Setting the effective hole mass of NaSi (C2/c) through the strain along [001] under uniaxial stress

For NaSi (C2/c), find the strain along [001] under uniaxial stress that gives an effective hole mass of 0.632 mₑ, within 0.004 mₑ. Method PBEsol, program VASP. Only -2, -1, 0, +1 and +2 % are available as settings.

First run at 0 %: 0.601 mₑ. Too low, and the direction is not yet known, so a second run at +1 %: 0.582 mₑ. A straight line through the last two results points to about -1.6 %. -2 % is the nearest setting and gives 0.654 mₑ. The last two points, joined by a straight line, give about -1.1 %. Closest available is -1 %, giving 0.630 mₑ. This lies within tolerance. No further runs are needed.